Which biaxial strain in the (001) plane brings the strain normal to the plane of Hf5NbC6 (C2/m) to -1.13 %, within 0.10 %, can be answered with MACE-MPA-0 calculations in MACE, and that is what was done here. The calculations can only be done at -2, -1, +1 and +2 %, not at values in between.

The search begins at +1 %, which gives -0.59 %. The value so far is too high, and since a crystal that is stretched in a plane usually gets thinner across it, the next setting to try is +2 %, which gives -1.17 %. That falls within the tolerance, so no further runs are needed. If the value is to be -1.13 % exactly, interpolation between the runs gives about +1.93 %.